Tuning the mean nearest-neighbour distance of GaInSeS (single layer) by biaxial strain in its plane

This section determines, by LDA calculations in VASP, the biaxial strain in its plane that brings the mean nearest-neighbour distance of GaInSeS (single layer) to 2.4990 Å within 0.0020 Å. Calculations are available only at the following settings: -1.5, 0, +1.5 and +3 %.

Run 1: at +1.5 %, result 2.4861 Å.

The current result is too low, and stretching a crystal usually moves its atoms apart. The search therefore moves to +3 %. Result: 2.4985 Å. The deviation from 2.4990 Å is within the tolerance. The search is complete after two runs.